Determination of the thickness of a film with (11-20) faces at which ZrTiN2 (P-6m2) attains a specified mean nearest-neighbour distance

Calculations with PBEsol in SIESTA are used to establish the thickness of a film with (11-20) faces that gives ZrTiN2 (P-6m2) a mean nearest-neighbour distance of 2.0878 Å, to within 0.0040 Å. No settings other than 4.6, 6.2, 7.7 and 9.2 Å are available for runs.

At 6.2 Å, a value of 2.0427 Å is obtained. Too low a value is obtained, and with one run alone the direction cannot be judged. A second run at 7.7 Å gives 2.0736 Å. Since the target was approached but not reached, the search is continued to 9.2 Å, where 2.0889 Å is obtained. The result agrees with the target, 2.0878 Å, to within the tolerance. The search is therefore stopped.